The search is for a crystal among 9 crystals that contain tellurium whose mean nearest-neighbour distance is 3.0140 Å within 0.0100 Å. Calculations with vdW-DF3-opt1 in Quantum ESPRESSO are done for one candidate at a time. The known values of mean atomic mass for all candidates are given in the following table.

| candidate | mean atomic mass (u) |
|---|---|
| MgTe (NiAs type) | 76.0 |
| TiTe2 (CdI2 type) | 101.0 |
| SrPtTeO6 (P312) | 56.3 |
| AsTeI (P3m1) | 109.8 |
| Pb2TeSe (Pmn2_1) | 155.2 |
| CdSn4Te5 (I4) | 122.5 |
| GeSb2Te4 (I-4m2) | 118.1 |
| Cd2HgTe3 (P3m1) | 134.7 |
| GeBi2Te4 (I-4m2) | 143.0 |

The choice was guided by a trend seen in earlier results for crystals that contain tellurium: a higher mean atomic mass mostly comes with a larger mean nearest-neighbour distance. A first calculation for Cd2HgTe3 yields 2.8224 Å. Too low a value is obtained, so the search moves to a higher mean atomic mass. Pb2TeSe, at 155.2 u, gives 3.0719 Å. The linear estimate based on the last two points gives a mean atomic mass of about 150.4 u. Among the candidates not yet calculated, GeBi2Te4 is closest at 143.0 u. It gives 3.0197 Å. This crystal is thus the one that was sought, found after three runs.